The question is which of 10 crystals that contain scandium reaches an effective hole mass of 0.242 mₑ within 0.050 mₑ. Calculations with mBJ in VASP address one candidate at a time. The crystal structures were relaxed beforehand with PBE. Minimum direct gap from earlier calculations, by candidate:

| candidate | structure | minimum direct gap (eV) |
|---|---|---|
| YSc2InN4 | P4mm | 1.4 |
| ScInN2 | R-3m | 3.4 |
| Sc2Al2GaN5 | C2/m | 2.4 |
| ScAl2BiO6 | R3 | 4.0 |
| YScN2 | P3m1 | 2.7 |
| ScNbO4 | P-4m2 | 2.9 |
| ScInSe3 | P6_3/mmc | 0.8 |
| Y2ScInN4 | R3m | 2.3 |
| Y2ScAlO6 | P4/mmm | 3.5 |
| LuScO3 | C2/m | 5.2 |

Guide for the choice: in earlier results on crystals that contain scandium, those with a larger minimum direct gap mostly had a larger effective hole mass.

Candidate 1, YSc2InN4: effective hole mass 0.477 mₑ.

Above target. ScInSe3, whose minimum direct gap is smaller at 0.8 eV, gives 0.224 mₑ.

This crystal is the one sought. Search complete.